We searched 11 films that contain zinc for a crystal whose surface energy equals 1.31 J/m² to within 0.04 J/m², calculating one candidate at a time with PBEsol in the unnamed plane-wave code. Earlier calculations had given the mean nearest-neighbour distance of every candidate. These values are collected in the following table.

```
candidate             crystal structure    film  mean nearest-neighbour distance (Å)
ZnHgSeS(11-20)                     P3m1   8.1 Å                                 2.39
MgZnTe2(110)                      I-42d  20.0 Å                                 2.65
ZnGeO3(001)                        Pnma  10.0 Å                                 1.90
HgZnTe2(11-20)                      R3m   8.9 Å                                 2.64
Zn6As3BrCl2(10-10)                 P31m   6.2 Å                                 2.36
K4ZnP2(11-20)                      R-3m   5.6 Å                                 2.72
ZnAlNO(100)                      Pca2_1   8.2 Å                                 1.82
MgZn2CdS4(11-20)                   P3m1   9.8 Å                                 2.33
Zn5TeSe2S2(010)                    Imm2   4.0 Å                                 2.32
ScZnGaO4(11-20)                     R3m   8.2 Å                                 1.93
Zn2CdHg3Se3S3(10-10)               P31m  12.4 Å                                 2.41
```

Earlier results for films that contain zinc had shown a tendency for those with a larger mean nearest-neighbour distance to have a lower surface energy, and the search made use of this.

For Zn2CdHg3Se3S3(10-10), the first crystal calculated, the result was 0.26 J/m². Since the value fell short of the target, the next candidate had a smaller mean nearest-neighbour distance. This was ZnAlNO(100) (1.82 Å), which gave 1.61 J/m². A straight line through the last two results placed the target at a mean nearest-neighbour distance of about 1.95 Å. Of the remaining candidates, ScZnGaO4(11-20) came closest (1.93 Å) and gave 1.14 J/m². Fitting a straight line to the last two points gave a mean nearest-neighbour distance of roughly 1.89 Å for the target. The candidate nearest to this, ZnGeO3(001) (1.90 Å), gave 1.30 J/m². This value agreed with the target of 1.31 J/m² within the tolerance, and the crystal was taken as the one sought.